### Locating a target effective electron mass within crystals of 5 elements

Among 9 crystals of 5 elements, one with an effective electron mass of 0.10 mₑ, within 0.02 mₑ, is sought. The effective electron mass is calculated for one candidate at a time at the PBEsol level with VASP.

The following table lists the candidates together with their band gap, taken from earlier calculations.

| candidate | band gap (eV) |
|---|---|
| CsK3P2O6F2 (Pmn2_1) | 4.39 |
| Al4GaIn5As6P4 (Pm) | 0.56 |
| Cs2NaLiH4O4 (Cm) | 2.82 |
| CsKPO3F (Pnma) | 4.73 |
| Al5InSbAs3P2 (Cm) | 0.74 |
| BaSrZrHfO6 (P4/mmm) | 3.28 |
| Mg2Zn6TeSeS6 (Cm) | 0.64 |
| ZrSiGeSnO8 (I-4m2) | 2.88 |
| SrHfTaNbO8 (Cm) | 3.06 |

Candidates are selected on the basis that, for crystals of 5 elements, earlier results mostly link a larger band gap with a larger effective electron mass.

The search begins with CsK3P2O6F2, for which an effective electron mass of 0.51 mₑ is calculated. Since this result is too high, a crystal with a smaller band gap is selected next: Cs2NaLiH4O4, with 2.82 eV, which gives 0.50 mₑ. A smaller band gap is sought next because the value is too high, and Mg2Zn6TeSeS6, with a band gap of 0.64 eV, gives 0.16 mₑ. The result lies above the target, and the next candidate is therefore Al4GaIn5As6P4, whose band gap is smaller at 0.56 eV. A value of 0.06 mₑ is obtained. The search was concluded without a match. Based on the results obtained and the selection rule applied, the sought crystal is expected to have a band gap between 0.56 eV and 0.64 eV, but no untried candidate falls within this interval. The closest result, 0.06 mₑ, was obtained for Al4GaIn5As6P4.